A target volume per atom of 30.4 Å³, with a tolerance of 0.2 Å³, is set for MgTe (zinc blende). The required isotropic strain is located by calculations with LDA in the unnamed plane-wave code. No settings other than -3, -2.5, -2, -1.5, -1, 0, +0.5, +1, +1.5, +2 and +3 % can be used for runs.

At +0.5 %, a value of 32.8 Å³ is obtained in the first run. Because a stretched lattice has more volume per atom, and the value so far is too high, the search was moved to -2.5 %. A value of 29.9 Å³ was found.

By linear estimate, the target should be reached at about -1.98 %. The next run is therefore made at -2 %, which gives 30.4 Å³. With this, 30.4 Å³ is reached within the tolerance, and no further setting is tried.